### Locating a desired ionisation energy among films that contain aluminium

This search covered 10 films that contain aluminium and sought an ionisation energy of 6.2 eV, within 0.1 eV. Each candidate was calculated individually with r2SCAN using the unnamed plane-wave code.

Earlier calculations had provided the band gap for every candidate, as summarised in the following table.

<table>
<tr><th>candidate</th><th>crystal structure</th><th>film</th><th>band gap (eV)</th></tr>
<tr><td>AlGaIn2Sb4(010)</td><td>Cm</td><td>9.1 Å</td><td>1.00</td></tr>
<tr><td>AlBiO3(11-20)</td><td>R-3</td><td>7.6 Å</td><td>3.08</td></tr>
<tr><td>AlGaTeO6(100)</td><td>P-42_1m</td><td>4.6 Å</td><td>2.62</td></tr>
<tr><td>YAlO3(11-20)</td><td>R-3c</td><td>5.3 Å</td><td>4.63</td></tr>
<tr><td>Al3InN4(11-20)</td><td>P3m1</td><td>4.8 Å</td><td>1.44</td></tr>
<tr><td>Sc4AlN5(100)</td><td>I4/m</td><td>3.5 Å</td><td>1.80</td></tr>
<tr><td>Al6SbAs3P2(010)</td><td>Cm</td><td>18.2 Å</td><td>1.67</td></tr>
<tr><td>AlIn2SbP2(100)</td><td>Imm2</td><td>10.5 Å</td><td>1.03</td></tr>
<tr><td>AlGa4InN6(010)</td><td>Cm</td><td>14.7 Å</td><td>2.10</td></tr>
<tr><td>Al2Ga3InSb6(10-10)</td><td>P31m</td><td>6.6 Å</td><td>0.81</td></tr>
</table>

Earlier results for films that contain aluminium showed that those with a larger band gap mostly had a higher ionisation energy. This trend guided the choice of candidates.

The calculation for Al6SbAs3P2(010), the first candidate, yielded 5.4 eV. The result fell short of the target, so a candidate with a larger band gap was calculated next. For AlGa4InN6(010), with 2.10 eV, the result was 6.2 eV. The result met the target of 6.2 eV within the tolerance, and this crystal was taken as the one sought.